Searching point defects in crystals that contain aluminium for a target change in volume per atom

Here 11 point defects in crystals that contain aluminium are searched for a change in volume per atom of 2.233 %, within 0.090 %, with one candidate at a time calculated by GFN1-xTB in tblite 0.8.0. Earlier calculations provide the distance to the site's neighbours for every candidate, as collected in the following table.

| candidate | crystal structure | defect | mean distance to neighbours (Å) |
|---|---|---|---|
| AlGa7As8 | Pm | Te-doped, cell of 32 atoms | 2.747 |
| Al2GaAs2P | P3m1 | S-doped, cell of 24 atoms | 2.392 |
| GaAl3As4 | Pm | Si-doped, cell of 32 atoms | 2.355 |
| AlGa3As3P | Amm2 | 16.7% Cd | 2.620 |
| Al2GaP3 | Cm | 25% Zn | 2.528 |
| Al2In3As5 | R3m | Pb-doped, cell of 40 atoms | 2.729 |
| Al3Ga4As7 | R3m | Cd-doped, cell of 42 atoms | 2.680 |
| Al2GaInP4 | Cm | 12.5% Si | 2.270 |
| AlGaIn3P5 | R3m | 16.7% Pb | 2.712 |
| Al3Ga3As5P | P3m1 | Te-doped, cell of 48 atoms | 2.730 |
| Al2In3P5 | R3m | Sb-doped, cell of 30 atoms | 2.734 |

The choice is guided by earlier results for point defects in crystals that contain aluminium: in these, a larger distance to the site's neighbours mostly comes with a larger change in volume per atom. First comes Pb-doped Al2In3As5, with a change in volume per atom of 1.088 %. Next, because the value is too low, comes Te-doped AlGa7As8, whose distance to the site's neighbours of 2.747 Å is larger. Its result is 2.760 %. Next, because the value is too high, comes Te-doped Al3Ga3As5P, whose distance to the site's neighbours of 2.730 Å is smaller. Its result is 2.276 %. Since this is within the tolerance of the target value, this crystal is the one that was looked for, found after three runs.